What pressure brings the density of ScRu (CsCl type) to 7.99 g/cm³? We accept anything within 0.02 g/cm³ and find it with PBEsol calculations in VASP. Keep in mind that runs are possible only at 0, 2, 4, 6 and 8 GPa, and at no other setting.

The first run is at 0 GPa, and it gives 7.62 g/cm³. The result is too low. It helps to recall that pressure raises the density. Following that, we try 4 GPa, which gives 7.80 g/cm³. From the last two runs, a linear estimate says about 8.2 GPa. We go to 8 GPa, as close as we can get, and the result is 7.98 g/cm³. That is within the tolerance, and the search stops after three runs.